### A target interlayer binding energy among sheets that contain antimony

Which of 9 sheets that contain antimony has an interlayer binding energy of 0.2367 J/m², within 0.0070 J/m²? The interlayer binding energy is calculated with PET-MAD-S 1.6+D3(BJ) in UPET, one candidate at a time.

Earlier calculations give the layer spacing of each candidate, as listed below.

| candidate | form | layer spacing (Å) |
|---|---|---|
| BiSbTeSe2 | parallel, Se over Se | 10.82 |
| Sb2TeSe2 | parallel, Se over Se | 9.85 |
| BiSbS3 | turned 180°, S over S | 10.10 |
| GaSbSe2S | parallel, Se over Se | 9.14 |
| BiSbTe3 | turned 180°, Te over a deeper Te | 10.63 |
| ScSbTe3 | turned 180°, Te over Te | 11.10 |
| ScSbTeSe2 | turned 180°, Te over Se | 10.46 |
| SbAsTeSe2 | parallel, Se over As | 9.75 |
| BiSbTe2Se | parallel, Te over Te | 11.19 |

Earlier results for sheets that contain antimony show that those with a larger layer spacing mostly have a lower interlayer binding energy, and this guides the choice.

1. First up is GaSbSe2S, with a result of 0.3849 J/m².
2. Since the value is too high, ScSbTeSe2 follows, with its larger layer spacing of 10.46 Å. The result is 0.2406 J/m².

It is therefore the crystal that was sought, and no further candidates need checking.